Determination of the biaxial strain in the (010) plane at which Si2N2O (Cmc2_1) attains a specified minimum direct gap

This entry documents a search for the biaxial strain in the (010) plane at which Si2N2O (Cmc2_1) attains a minimum direct gap of 5.950 eV (tolerance 0.030 eV), using r2SCAN in the unnamed plane-wave code. Results exist for the settings -3, -2, -1 and 0 % only. Intermediate settings were not computed.

The first run, at 0 %, gives 5.611 eV. A value that is too low at the outermost setting leaves only one direction open. This was the outcome of the first run, and the search continued with −2 %, which gave 5.966 eV. The search therefore ends, having required two runs in total. By interpolation between runs, the setting for exactly 5.950 eV is about −1.91 %.